For AuPdSn8 (C222), the biaxial strain in the (100) plane is sought at which the mean nearest-neighbour distance comes to 2.7939 Å, with a tolerance of 0.0020 Å. The runs are PET-OMAD-S calculations performed in UPET 0.3.1. The set of settings at which runs are possible is limited to -3, -1.5, 0, +1.5 and +3 %.

Starting at -1.5 %, the calculation returns 2.7837 Å. The current value is too low. It is known that stretching a crystal usually moves its atoms apart. The search therefore moves to 0 %, which yields 2.7929 Å. The target, 2.7939 Å, is thus reached within the tolerance after two runs.